### Selecting a crystal by transverse speed of sound from crystals of space group Pmn2_1

This search looks for a crystal with a transverse speed of sound of 3.3 km/s, within 0.1 km/s, among 10 crystals of space group Pmn2_1. Each candidate in turn gets a MACE-MPA-0 calculation in MACE 0.3.16. Below, each candidate appears with its known mean atomic mass.

```
candidate,mean atomic mass (u)
NiCuAuSn,109.5
HfWO5,63.2
TiSiO4,23.3
Mn2CoNiP2,48.2
CoRuSiGe,65.2
TiWO5,44.5
PdPtGe2,111.7
Nb2AsP,72.9
TaIr2MoSi2,119.6
LaLu2AlO6,61.2
```

Earlier results for crystals of space group Pmn2_1 show that those with a higher mean atomic mass mostly have a lower transverse speed of sound. This guides the choice of the next candidate.

The search begins with HfWO5. Its transverse speed of sound comes out at 3.1 km/s.

To bring the result up toward the target, we choose a lower mean atomic mass: LaLu2AlO6 with 61.2 u, giving 2.6 km/s.

For LaLu2AlO6, the rule of thumb fails: the result moves away from the target. The mean atomic mass is therefore only a rough guide, and we keep searching. To bring the result up toward the target, we choose a lower mean atomic mass: TiWO5 with 44.5 u, giving 3.3 km/s.

This meets the target of 3.3 km/s, and the search stops after three runs.